Adjusting the strain along [0001] under uniaxial stress to bring Ge5Sn3 (P3m1) to a target density

Search for the strain along [0001] under uniaxial stress that brings the density of Ge5Sn3 (P3m1) to 5.486 g/cm³, within 0.004 g/cm³, using GFN1-xTB calculations in tblite. Only -3.6, -2.4, -1.2 and 0 % can be run, and nothing else is available.

Run 1, at 0 %, gives 5.460 g/cm³. -1.2 % next, because the value is too low and stretching a crystal usually lowers its density. Result: 5.487 g/cm³. That meets the target of 5.486 g/cm³ within tolerance. No further runs needed.